We look for a crystal among 12 crystals that contain oxygen whose heat capacity at 300 K is 21.00 J/(K·mol of atoms), to within 0.30 J/(K·mol of atoms). Each candidate is calculated separately with PBEsol, using Quantum ESPRESSO 7.5. The following table gives the known mean atomic mass of the candidates.

| candidate | structure | mean atomic mass (u) |
|---|---|---|
| SrAuO2 | P4/mmm | 79.15 |
| CaZnC2O6 | R-3 | 22.55 |
| MgCdC2O6 | R-3 | 25.67 |
| KNbO2 | P6_3/mmc | 41.00 |
| YOF | R-3m | 41.30 |
| BaO2 | I4/mmm | 56.44 |
| SnO2 | rutile | 50.24 |
| Sc3GaO | Pm-3m | 44.12 |
| InAgO2 | R-3m | 63.67 |
| LiIO3 | P6_3 | 36.37 |
| Zn2SeO | P-4m2 | 56.43 |
| YScSi2O7 | C2 | 27.46 |

Among crystals that contain oxygen, a higher mean atomic mass mostly goes with a higher heat capacity at 300 K, as earlier results show. We use this to choose which candidate to calculate.

The first calculation, for SrAuO2, gives 23.78 J/(K·mol of atoms). We are above the target and go to a lower mean atomic mass: the calculation for InAgO2, with a mean atomic mass of 63.67 u, yields 20.79 J/(K·mol of atoms). This value matches the target of 21.00 J/(K·mol of atoms), so the crystal is the one sought, and we stop here.